I am searching 11 crystals of four elements for a mean nearest-neighbour distance of 1.684 Å, within 0.040 Å, calculating one candidate at a time with rev-vdW-DF2 in VASP 6.6.1. The mean atomic mass is already known for every candidate and is listed below.

| candidate | structure | mean atomic mass (u) |
|---|---|---|
| TiWSe3S | P3m1 | 83 |
| Al3B3PN5 | Cm | 18 |
| TiPd4Te6Se4 | P3m1 | 104 |
| CrWSe2S2 | P3m1 | 76 |
| HfPtSe2S2 | P-3m1 | 99 |
| NbSn3Se3S5 | P3m1 | 71 |
| AlBAsN | Amm2 | 32 |
| GePbCS | R3m | 81 |
| Sc2AlB3N6 | P3m1 | 19 |
| WMoSnSe6 | P3m1 | 97 |
| TiSn2Se3S3 | P3m1 | 69 |

I go by a trend among crystals of four elements: a higher mean atomic mass usually comes with a larger mean nearest-neighbour distance.

Starting with WMoSnSe6, I get a mean nearest-neighbour distance of 2.612 Å. To bring the value down I chose AlBAsN, whose mean atomic mass of 32 u is lower. Its result is 1.675 Å. That matches 1.684 Å within tolerance, so I have my crystal.